To locate the biaxial strain in the (001) plane at which B2PN (Cm) attains a strain normal to the plane of -0.331 % within 0.070 %, we performed GFN1-xTB calculations in tblite at several settings. Runs are available at -1.5, -0.75, +0.75 and +1.5 % and at no other setting.

A first calculation at +1.5 % gives a value of -0.664 %. As the current result is too low and a crystal that is stretched in a plane usually gets thinner across it, the search continues on the side this indicates, with -0.75 %. That run gives 0.353 %. Fitting a straight line to the last two results suggests a setting of about +0.76 %. The run at +0.75 %, which is closest to this estimate, gives -0.338 %. With this value inside the tolerance, the search is complete after three runs.

Below, the runs are listed one by one in the order in which they were made.

| strain (%) | normal strain (%) |
|---|---|
| 1.5 | -0.664 |
| -0.75 | 0.353 |
| 0.75 | -0.338 |